Finding a prescribed volume per atom within crystals that contain lanthanum

Using PBE in VASP, we calculate the volume per atom of one candidate after another from 10 crystals that contain lanthanum until one comes within 0.5 Å³ of 18.2 Å³. As a guide, the table below shows the mean atomic mass of each candidate, known beforehand.

```
candidate	structure	mean atomic mass (u)
La6Ni6P17	I-43m	59.04
La2ScInO6	P2_1/c	53.36
La2AlGaO6	C2/m	47.05
LaScSi2Ge2	P2	64.22
LaH3O3	P6_3/m	27.13
LaCu3Sn2	P6/mmm	94.49
LaTaP2Cl2	R-3m	75.45
La3Se2S	Immm	101.12
LaY3Co4Si4	P4mm	62.81
La5Cd11Ni6	Cmmm	103.78
```

Within crystals that contain lanthanum, earlier calculations suggest that a higher mean atomic mass usually comes with a larger volume per atom. That tendency guides which candidate is tried next.

The first candidate is La2AlGaO6, whose volume per atom comes out as 11.7 Å³. That is too low, so the next candidate is a crystal with a higher mean atomic mass: LaTaP2Cl2, whose mean atomic mass is 75.45 u. It gives 23.2 Å³. Assuming a straight line through the last two results gives an estimated mean atomic mass of 63.10 u. Of the candidates still open, LaY3Co4Si4, with 62.81 u, is closest. It gives 18.2 Å³. So LaY3Co4Si4 is the crystal sought, with a value of 18.2 Å³ against 18.2 Å³, found after three runs in all.